We look for the strain along [0001] under uniaxial stress at which the transverse strain of In5Sb4As (R3m) reaches 0.4 % within 0.1 %, and answer this with PET-OMat-S calculations in UPET. Only the settings -3, -1.5, +1.5 and +3 % are open to calculation.

The search begins at −3 %, where the result is 0.8 %. The value so far is too high. Since a crystal that is stretched in one direction usually shrinks across it, the next run moves to +1.5 %, which gives −0.3 %.

A linear estimate from the last two runs places the target near −1.4 %. We run at −1.5 %, the closest setting available, and obtain 0.4 %. This lies within the tolerance of the target, so the search ends.